The question is which biaxial strain in the (0001) plane brings the volume per atom of SiC (P6_3mc) to 9.952 Å³, within 0.030 Å³. Calculations with PBE in VASP 6.6.1 answer it. Runs are possible only at -3, -2, -1 and 0 %.

First setting: 0 %. Result: 10.495 Å³. The value so far is too high. It is known that stretching a crystal usually gives it more volume. This points to −1 %. The run there gave 10.306 Å³.

A straight line through the last two runs reaches the target near −2.9 %. The nearest available setting is −3 %. It gives 9.935 Å³. This is within the tolerance. The search ends.

Run log, in order of execution:

| strain (%) | volume per atom (Å³) |
|---|---|
| 0 | 10.495 |
| −1 | 10.306 |
| −3 | 9.935 |